We ask at which strain along [0001] under uniaxial stress the volume per atom of AlGaInP3 (P3m1) reaches 23.407 Å³, within 0.010 Å³. We answer this with GFN1-xTB calculations in tblite. Calculations are available only at 0, +0.8, +1.6 and +2.4 %.

At 0 %, the first calculation yields 23.212 Å³.

The result to date is too low. The next step follows from the fact that stretching a crystal usually gives it more volume. Setting +1.6 % gives 23.403 Å³.

The target, 23.407 Å³, is thus met within the tolerance. In total the search took two runs.